### Search over strain along [001] under uniaxial stress for a target density in IrO2 (rutile)

Sought here is the strain along [001] under uniaxial stress that gives IrO2 (rutile) a density of 11.747 g/cm³ within 0.006 g/cm³. The values come from r2SCAN in the unnamed code. Sampling is restricted to -2, -1, 0, +1 and +2 %, with nothing in between.

Starting at 0 % yields 11.697 g/cm³. It is known that stretching a crystal usually lowers its density. With the current value too low, that points to -2 %, and the run there gives 11.764 g/cm³. Results at -2 % and 0 % lie on either side of the target. At -1 %, between them, the value is 11.732 g/cm³. Outcome: no setting qualifies. The target, 11.747 g/cm³, sits between the results for the adjacent settings -2 % and -1 %, and both miss the tolerance. Best is -1 %, at 11.732 g/cm³. A linear estimate places the target near -1.5 %.

Each run named in the text is listed here, earliest first.

```
strain (%)  density (g/cm³)
0                    11.697
-2                   11.764
-1                   11.732
```